Here it is shown how the biaxial strain in the (0001) plane can be found at which the minimum direct gap of TiSiC2 (R3m) equals 1.43 eV to within 0.01 eV. Each run is a calculation with optB88-vdW in SIESTA. It should be kept in mind that runs are possible at -2, -1, 0, +1 and +2 % and at no other settings.

At −2 %, the first run gives 1.33 eV.

The search was started at an extreme setting, and the result came out too low. Only one direction is left open. With 0 %, the next run yields 1.39 eV.

From the last two runs, a straight line gives about +1.3 % for the target. The closest available setting, +1 %, is chosen, and 1.43 eV is found.

This is within the tolerance, so the search is complete.